Task: find which of 13 crystals of space group P6/mmm has a volume per atom of 88.1 Å³, within 2.0 Å³. Volume per atom calculated one candidate at a time with PBEsol in the unnamed plane-wave code. Table of candidates with mean atomic mass, known in advance:

| candidate | mean atomic mass (u) |
|---|---|
| ZrSi2 | 49.1 |
| Te | 127.6 |
| S | 32.1 |
| TiBe12 | 12.0 |
| CoBr | 69.4 |
| K | 39.1 |
| Rb | 85.5 |
| Ge | 72.6 |
| MgMn6Sn6 | 82.0 |
| Rb3As | 82.8 |
| YN2 | 39.0 |
| YB2 | 36.8 |
| CaNi5 | 55.6 |

Earlier results for crystals of space group P6/mmm show that a higher mean atomic mass mostly goes with a larger volume per atom. This guides the choice of candidates here.

ZrSi2 first. Result 16.3 Å³. Below target, so higher mean atomic mass next: Rb, mean atomic mass 85.5 u, gives 87.0 Å³. That meets the target of 88.1 Å³, so this crystal is the one looked for. Stopped after two runs.